We look for the biaxial strain in the (001) plane at which the density of LuAu (CsCl type) reaches 13.808 g/cm³, within 0.020 g/cm³, using LAK in VASP 6.6.1. Any run has to use one of 0, +1, +2 and +3 %.

A first run at +3 % returns 13.454 g/cm³. It is known that stretching a crystal usually lowers its density. As the current value is too low, the search moves to +1 % and obtains 13.812 g/cm³. Since this falls within the tolerance, no further run is needed. An interpolation between runs gives about +1.02 % for exactly 13.808 g/cm³.